### Screening copper-doped crystals by substitution energy

Goal: a substitution energy of 2.7 eV, to within 0.1 eV. The candidates are 10 copper-doped crystals. PET-OMat-S calculations in UPET are run for one at a time. Earlier calculations give the distance to the site's neighbours of each candidate. The table lists them.

```
candidate  crystal structure                      defect  mean distance to neighbours (Å)
Al2CoRu              Heusler  Cu-doped, cell of 32 atoms                           2.5701
BaMgF4                Cmc2_1  Cu-doped, cell of 24 atoms                           2.0850
SrZn2Sb2               P-3m1  Cu-doped, cell of 30 atoms                           2.7153
Mg3AlPt2               Fd-3m  Cu-doped, cell of 24 atoms                           2.8193
Mg2Ge           antifluorite  Cu-doped, cell of 48 atoms                           2.7468
ZnSiO3                   R32  Cu-doped, cell of 40 atoms                           1.9673
Pt2SiGe               Pmc2_1  Cu-doped, cell of 32 atoms                           2.7008
Co3NiSi8               Pm-3m  Cu-doped, cell of 48 atoms                           2.3867
Cd2HgF6                P-3m1  Cu-doped, cell of 36 atoms                           2.3520
In2CoAu2                P3m1  Cu-doped, cell of 30 atoms                           2.8356
```

Earlier results for copper-doped crystals show a trend. Those with a larger distance to the site's neighbours mostly have a lower substitution energy. This guides the choice. For Cu-doped SrZn2Sb2, the first candidate, the calculation gives 0.5 eV. Too low. We move to a smaller distance to the site's neighbours and pick Cu-doped Cd2HgF6 (2.3520 Å). The result is 2.7 eV. That is close enough to 2.7 eV. The search ends after two runs.